Candidates are drawn from 10 crystals that contain thallium, and for each in turn the maximum zone-centre phonon frequency without LO shift is calculated with LDA in VASP 6.6.1. The aim is a value of 3381.8 cm⁻¹, within 10.0 cm⁻¹. The table below lists the mean nearest-neighbour distance for each candidate, taken from earlier calculations.

```
candidate  structure  mean nearest-neighbour distance (Å)
NaTlF4          R-3m                               2.2038
Tl2TeCl6       Fm-3m                               2.7231
AlTlAsP         Pmm2                               2.4495
KTlH4N2           Pm                               1.3996
Tl2ICl          R-3m                               3.1709
TlSe          I4/mcm                               2.8456
Cs2TlNiF6      Fm-3m                               2.1872
TlAg          P4/mmm                               3.0161
MgZrTlIr       F-43m                               2.8389
AlTlAsP          R3m                               2.4712
```

Among crystals that contain thallium, a larger mean nearest-neighbour distance has mostly gone with a lower maximum zone-centre phonon frequency without LO shift in earlier results, and the choice is guided by this.

The first candidate is Tl2TeCl6, with a maximum zone-centre phonon frequency without LO shift of 310.6 cm⁻¹. With the result below the target, KTlH4N2 follows, having a mean nearest-neighbour distance of 1.3996 Å, which is smaller. Its result is 3384.1 cm⁻¹. That result is within the tolerance, and this crystal is therefore the one sought.